Problem: which of 10 crystals that contain zinc has a minimum optical phonon frequency of 43 cm⁻¹ within 1 cm⁻¹? The minimum optical phonon frequency is calculated one candidate at a time with PET-OMAD-S+D3(BJ) in UPET. Known mean atomic mass of the candidates:

| candidate | structure | mean atomic mass (u) |
|---|---|---|
| Zn4Te3Se | Pmm2 | 90.41 |
| MgZn2CdSe4 | Pm | 72.92 |
| Zn2NCl | R3m | 45.05 |
| Zn4CdS5 | R3m | 53.42 |
| Zn2PBr | R3m | 60.41 |
| Zn5TeS4 | R3m | 58.27 |
| MgZn2S3 | P3m1 | 41.87 |
| ZnSiN2 | R-3m | 30.37 |
| ZnCd3Se4 | Cm | 89.81 |
| Zn2SiGeSb4 | I-4 | 89.81 |

The choice is guided by earlier results for crystals that contain zinc, in which a higher mean atomic mass was mostly accompanied by a lower minimum optical phonon frequency.

1. Zn2NCl is calculated first. Its minimum optical phonon frequency is 55 cm⁻¹.
2. The value is above the target, which calls for a higher mean atomic mass. Zn2PBr, at 60.41 u, gives 43 cm⁻¹.

This crystal is the one sought, and the search ends after two runs.